The volume per atom of ZrHf3O8 (Amm2) as a function of strain along [001] under uniaxial stress

Calculations with PET-OMAD-S in UPET 0.3.1 serve to find the strain along [001] under uniaxial stress that brings the volume per atom of ZrHf3O8 (Amm2) to 10.961 Å³, to within 0.009 Å³. Calculations are available only at -1, -0.5, 0, +0.5 and +1 %, so the answer must be chosen from these settings.

A first calculation at 0 % yields 10.920 Å³.

Because stretching a crystal usually gives it more volume, a value that is too low calls for a move to +1 %. That setting gives 11.009 Å³.

The last two points, joined by a straight line, meet the target at roughly +0.46 %. The closest available setting is +0.5 %, with a result of 10.966 Å³.

The result is within the tolerance, which ends the search after three runs.